## A search of point defects in crystals that contain gallium for a given maximum gap near the Fermi level

Among 9 point defects in crystals that contain gallium, one is to be found whose maximum gap near the Fermi level equals 1.16 eV within a tolerance of 0.07 eV. The candidates are calculated one after another, with r2SCAN in VASP 6.6.1.

The following values of the distance to the site's neighbours are available from earlier calculations.

| candidate | crystal structure | defect | mean distance to neighbours (Å) |
|---|---|---|---|
| Ga2TeS2 | I4_1md | Pb-doped, cell of 30 atoms | 2.80 |
| Al2GaN3 | Pmmm | Sc-doped, cell of 48 atoms | 2.16 |
| ScAl2GaO6 | Imm2 | F-doped, cell of 40 atoms | 2.10 |
| Ga3AlN4 | P-43m | B-doped, cell of 32 atoms | 1.65 |
| GaAlN2 | R-3m | 6.25% Ge | 2.10 |
| GaN | wurtzite | Bi-doped, cell of 36 atoms | 2.29 |
| Be2GaCuSe4 | I-42m | Ag-doped, cell of 32 atoms | 2.55 |
| Al2Ga2SiO8 | Cm | 6.25% N | 1.87 |
| Ga2O3 | R-3c | 8.33% As | 2.46 |

For point defects in crystals that contain gallium, earlier results indicate that the maximum gap near the Fermi level is mostly smaller where the distance to the site's neighbours is larger. This trend is used in choosing the next candidate.

The search is begun with Ga2O3 with 8.33% As, for which 0.61 eV is obtained. The value lies below the target. A candidate with a smaller distance to the site's neighbours is therefore needed, and Bi-doped GaN, with 2.29 Å, is calculated, giving 1.12 eV. This crystal meets the target within the tolerance, and no further candidates are examined after two runs.